The question here is which number of layers gives SnSeS (P3m1) a band gap of 0.55 eV, within 0.01 eV. We calculate the band gap with LDA (VWN), using FLEUR MaX-R8.1. For the geometry, we rely on a prior relaxation with PBE+D3(BJ). Our runs are limited to the settings 1, 2, 3 and 4 layers.

At 2 layers, our first run yields 0.65 eV. Because the result is too high and one run gives no direction, we add a run at 4 layers, which yields 0.50 eV. With the target enclosed by the runs at 2 layers and 4 layers, we move to 3 layers between them and find 0.55 eV. This meets the target of 0.55 eV within the tolerance, and the search finishes after three runs.